Calculations with PET-MAD-S 1.6, carried out in UPET, are used to find the share of Pb replaced by Sn at which PbSe (rock salt) has a longitudinal speed of sound of 3.08 km/s, to within 0.03 km/s. At settings other than 0, 25, 50, 75 and 100 %, no runs could be done.

At 25 %, the first calculation yields 3.22 km/s. Being too high, the result calls for a change of setting whose direction is not yet known. The run at 50 % gives 3.37 km/s. Drawing a straight line through the two most recent results gives an estimate of about 2 %. At the nearest available setting, 0 %, the value is 3.09 km/s. This result is close enough to the target of 3.08 km/s, so the search stops here, after three runs in total.

The runs described above are listed below in the order in which they were carried out.

```
share replaced (%)  longitudinal speed of sound (km/s)
25                                                3.22
50                                                3.37
0                                                 3.09
```